**Searching crystals that contain magnesium for one with the wanted shear modulus**

To find which of 9 crystals that contain magnesium has a shear modulus within 2 GPa of 11 GPa, I calculated the candidates in turn with PBEsol, using Quantum ESPRESSO 7.5. I already had the mean nearest-neighbour distance of every candidate from previous calculations, listed below.

```
candidate   structure  mean nearest-neighbour distance (Å)
MgCdO2            R3m                                 2.02
MgSiO3           R-3c                                 1.69
Rb2MgZnH6       Fm-3m                                 2.10
Mg3SeS2         I-4m2                                 2.47
MgCd3Se2S2         Cm                                 2.53
Mg3ZnO4          Cmmm                                 2.10
Mg3HgTe4        P-43m                                 2.79
MgCdHgS3         P3m1                                 2.49
MgCdTe2          P3m1                                 2.80
```

Among crystals that contain magnesium, a larger mean nearest-neighbour distance has mostly gone with a lower shear modulus in earlier results. I let that steer which candidate to try.

I started with Rb2MgZnH6, whose shear modulus came out at 33 GPa. Too high. Next I took MgCdHgS3, whose mean nearest-neighbour distance is larger (2.49 Å), and got 17 GPa. A linear estimate from the two latest results gives a mean nearest-neighbour distance near 2.64 Å. I picked MgCd3Se2S2, whose mean nearest-neighbour distance of 2.53 Å is closest, and found 16 GPa. That was too high. I tried Mg3HgTe4 next, with a mean nearest-neighbour distance of 2.79 Å, which is larger, and found 12 GPa. So this is the crystal I was looking for, and I stopped after four runs.